### Finding the biaxial strain in the (001) plane that gives NbAlO4 (Pbcn) the strain normal to the plane I want

The aim is to locate the biaxial strain in the (001) plane for which the strain normal to the plane of NbAlO4 (Pbcn) comes to 1.1 % within 0.2 %, using PBEsol in the unnamed plane-wave code. Keep in mind that the available settings are limited to -2.4, -1.2, +1.2 and +2.4 %.

The first run, at −2.4 %, gives 2.1 %. At this point the result is too high. We know that a crystal that is stretched in a plane usually gets thinner across it, so the search moves to −1.2 %, and that run gives 1.1 %. That is within the tolerance of the target, so the search stops here.